## Pressure needed to reach a target volume per atom in Ni3Pt (Cu3Au type)

We look for the pressure at which the volume per atom of Ni3Pt (Cu3Au type) equals 12.08 Å³, allowing a tolerance of 0.02 Å³. The answer comes from calculations with PBE in VASP. Calculations are available only at the following settings: 0, 2, 4, 6 and 8 GPa.

At 0 GPa, the starting point, the result is 12.19 Å³.

The value so far is too high. Since pressure lowers the volume per atom, the next setting to try is 2 GPa, which gives 12.08 Å³.

This is within the tolerance, so the search ends here.